A screen of crystals that contain tantalum by formation energy

The task is to find, among 13 crystals that contain tantalum, one with a formation energy of −1.16 eV/atom, to within 0.10 eV/atom. Each candidate is calculated separately with PBEsol in SIESTA. The table below lists the mean nearest-neighbour distance of each candidate, taken from earlier calculations.

| candidate | structure | mean nearest-neighbour distance (Å) |
|---|---|---|
| Hf3TaC4 | Pm-3m | 2.280 |
| TaAl3 | I4/mmm | 2.708 |
| TaNbSi2 | R-3m | 2.552 |
| Ta3CN2 | Amm2 | 2.082 |
| TaNb2CN2 | P-6m2 | 2.212 |
| Ta3Ru | Cmcm | 2.763 |
| ScTaO4 | C2/c | 1.942 |
| LaScTaNbO8 | P2 | 1.974 |
| TaNb3N4 | Pmm2 | 2.210 |
| TiTaAl4Ni2 | Pmm2 | 2.543 |
| Ta2HgMo | Heusler | 2.829 |
| TaNbMo2 | Heusler | 2.771 |
| TaAu3 | P4/mmm | 2.861 |

Earlier data on crystals that contain tantalum show a tendency that helps here. Those with a larger mean nearest-neighbour distance mostly also have a higher formation energy, and the next candidate is chosen accordingly. We begin with TaAl3. Its formation energy comes out as −0.32 eV/atom. The value is too high. A smaller mean nearest-neighbour distance should help, so TiTaAl4Ni2 (2.543 Å) is next. Its result is −0.31 eV/atom. This is a step in the wrong direction. For TiTaAl4Ni2 the mean nearest-neighbour distance did not predict the result well, which shows that other factors matter too. The search goes on. Since the result lies above the target, we turn to a crystal with a smaller mean nearest-neighbour distance. This is Hf3TaC4, at 2.280 Å, and it gives −1.00 eV/atom. A linear estimate from the last two results places the target near a mean nearest-neighbour distance of 2.219 Å. The closest remaining candidate is TaNb2CN2, at 2.212 Å. It gives −1.18 eV/atom. This crystal meets the target of −1.16 eV/atom, and the search stops after four runs.